## Screening of crystals of space group P6_3/mmc for a target formation energy

Among 10 crystals of space group P6_3/mmc, the one with a formation energy of -0.616 eV/atom, within 0.050 eV/atom, is sought. The formation energy is calculated for one candidate at a time with AM05 in SIESTA 5.4.2. For each candidate, the mean nearest-neighbour distance has been obtained in earlier calculations. These values are collected in the table below.

| candidate | mean nearest-neighbour distance (Å) |
|---|---|
| YN | 2.3098 |
| CaCuSb | 2.7942 |
| NbPbS2 | 2.5786 |
| LaN | 2.4788 |
| TaPbS2 | 2.5771 |
| VPbS2 | 2.4935 |
| Sc2In | 2.9652 |
| WMoN2 | 2.1486 |
| Sc2Tl | 2.9711 |
| Zr3Al | 2.9955 |

For crystals of space group P6_3/mmc, a larger mean nearest-neighbour distance has been found in earlier results to go mostly with a higher formation energy, and the selection was guided accordingly. For NbPbS2, the first candidate, the formation energy is calculated to be -0.969 eV/atom. With the result below the target, CaCuSb is selected next for its larger mean nearest-neighbour distance of 2.7942 Å. This yields -0.637 eV/atom. This crystal is thus the one sought, and no further candidates were calculated. In total, two runs were made.